**Search among crystals of space group I-4m2 that contain phosphorus by mean nearest-neighbour distance**

Which of 10 crystals of space group I-4m2 that contain phosphorus has a mean nearest-neighbour distance of 2.49 Å, within 0.03 Å, is determined by calculating the mean nearest-neighbour distance for one candidate at a time with PBEsol in GPAW 26.7.0.

Known values of mean atomic mass for all candidates are given in the following table.

| candidate | mean atomic mass (u) |
|---|---|
| CaLiNiP2 | 33.53 |
| In3As2P | 87.55 |
| Al2InSbP2 | 58.75 |
| Lu2VPO8 | 46.65 |
| Al2InP3 | 43.62 |
| AlB2AsP2 | 30.91 |
| CaNiCuP2 | 44.85 |
| Sc2AsPO8 | 26.98 |
| Y2AsPO8 | 34.31 |
| AlIn2Bi2P | 117.59 |

A trend is known from earlier results for crystals of space group I-4m2 that contain phosphorus: a higher mean atomic mass mostly goes with a larger mean nearest-neighbour distance. It is applied here to guide the choice.

The mean nearest-neighbour distance of CaLiNiP2, taken first, comes out as 2.43 Å.

With the result too low, Y2AsPO8 is calculated next, as its mean atomic mass of 34.31 u is higher. The value obtained is 1.74 Å.

A step away from the target is seen for Y2AsPO8, against the rule of thumb. The mean atomic mass is thus not all that matters. The search is resumed. A higher mean atomic mass is sought because the last value is too low. The candidate In3As2P (87.55 u) is taken and gives 2.59 Å.

With the result too high, Al2InSbP2 is calculated next, as its mean atomic mass of 58.75 u is lower. The value obtained is 2.47 Å.

This crystal is therefore the one sought, and the search ends after four runs.